At which biaxial strain in the (0001) plane does the strain normal to the plane of MgSe (wurtzite) come to -2.238 %, within 0.200 %? We answer this with PET-OMat-S+D3(BJ) calculations in UPET. Runs are available at -2, -1, +1 and +2 % and at no other setting.

A first calculation at -1 % gives 1.008 %. It is known that a crystal that is stretched in a plane usually gets thinner across it. As the present result is too high, the search continues with +1 % and finds -1.099 %. The last two runs define a straight line that hits the target at about +2.1 %. We calculate at the nearest available setting, +2 %, which gives -2.144 %. This falls inside the tolerance, and no further run is needed.

The following table records all runs of this study in the sequence in which we perform them.

```
strain (%),normal strain (%)
-1,1.008
1,-1.099
2,-2.144
```